### The volume per atom of Na2CO3 (C2/m) as a function of biaxial strain in the (001) plane: work so far

The question for Na2CO3 (C2/m) is at which biaxial strain in the (001) plane its volume per atom reaches 11.708 Å³, within 0.030 Å³. We answer it with PET-OMAD-S calculations in UPET. Only the settings -1.5, 0, +1.5 and +3 % are available for runs.

The first run, at 0 %, gives 11.536 Å³.

Our current value was too low. Physics helps here: stretching a crystal usually gives it more volume. That fixes the side of the next setting, +1.5 %, and the run there gave 11.707 Å³.

This lies close enough to the target value of 11.708 Å³, so no further runs are needed.